# Finding a crystal with a chosen Fermi velocity among crystals that contain tellurium

The task is to find a crystal with a Fermi velocity of 9.2 ×10⁵ m/s among 13 crystals that contain tellurium. A result within 0.2 ×10⁵ m/s counts. We run LDA in GPAW, one candidate at a time. Keep in mind where the structures come from. They were relaxed earlier with r2SCAN. To guide the choice, we use the mean atomic mass. It is known for all candidates, as listed below.

```
candidate          mean atomic mass (u)
AuSbTeSe (R3m)                      131
HgPtTeSe (P4/mmm)                   151
AgSbTeSe (R3m)                      109
CdTe (NiAs type)                    120
Cd2TeS (P4/mmm)                      96
CoTe (NiAs type)                     93
CdTe (rock salt)                    120
PdTeSe (P3m1)                       104
PtPbTeSe (P4/mmm)                   152
In2TeS (R-3m)                        97
Ga2TeS (R-3m)                        75
NiTe (NiAs type)                     93
CdSiTeC (R3m)                        70
```

For crystals that contain tellurium, past results show a trend. When the mean atomic mass is higher, the Fermi velocity is mostly higher as well. We let this guide the search. We start with CoTe. The result is 3.5 ×10⁵ m/s. With the result below the target, the search moved to PtPbTeSe, whose mean atomic mass is higher at 152 u, and obtained 9.1 ×10⁵ m/s. So this is the crystal that matches the target of 9.2 ×10⁵ m/s. The search ends.